### Finding the volume per atom that gives B (diamond) a chosen pressure

Goal: a pressure of 18.0 GPa for B (diamond), within 2.0 GPa, by choosing the volume per atom. Method: LDA, run in the unnamed code. Runs are available only at 7.376, 7.697, 8.125, 8.338 and 8.659 Å³.

At 8.125 Å³, the first run yields -2.5 GPa. So far the value is too low. We know that a smaller volume means a higher pressure. The search therefore moves to 7.697 Å³. The result is 8.3 GPa.

A straight line through the last two runs reaches the target at about 7.31 Å³. The nearest available setting is 7.376 Å³. It gives 18.3 GPa. The target was 18.0 GPa. This result lies within the tolerance, so we stop after three runs.

All runs so far are collected below in the order in which they were carried out.

```
volume per atom (Å³)  pressure (GPa)
8.125                           -2.5
7.697                            8.3
7.376                           18.3
```